At which biaxial strain in the (001) plane does the volume per atom of Si5GeN8 (Pm) come to 11.232 Å³, within 0.020 Å³? I answered this with PET-OMat-S calculations in UPET 0.3.1. The settings are limited to 0, +1, +2 and +3 %, so any run has to use one of them.

The search began at 0 %, with a result of 10.947 Å³. At this point the result was too low. It is known that stretching a crystal usually gives it more volume, and that told me which side to search on. The next setting was +1 %, with a result of 11.090 Å³. The last two runs put the target at about +2.0 % on a straight line. At +2 %, the nearest available setting, I got 11.230 Å³. Since this lies within the tolerance, no further runs were needed. The search took three runs in total.